### Ga4Se3S (Cm): setting the formation energy by share of Se replaced by Te

At which share of Se replaced by Te does the formation energy of Ga4Se3S (Cm) reach -0.467 eV/atom, within 0.010 eV/atom? Calculations with rVV10 in the unnamed code answer this. At settings other than 0, 33.3, 66.7 and 100 %, no runs can be done.

First run: 0 %, giving -0.601 eV/atom. A first run at the outermost setting fell short, giving a value that was too low. Settings on the opposite side are all that remain. At 33.3 %, the result is -0.523 eV/atom. A straight line through the last two runs reaches the target at about 57 %. The nearest available setting, 66.7 %, gives -0.468 eV/atom. This falls within the tolerance, so the search for -0.467 eV/atom ends with three runs.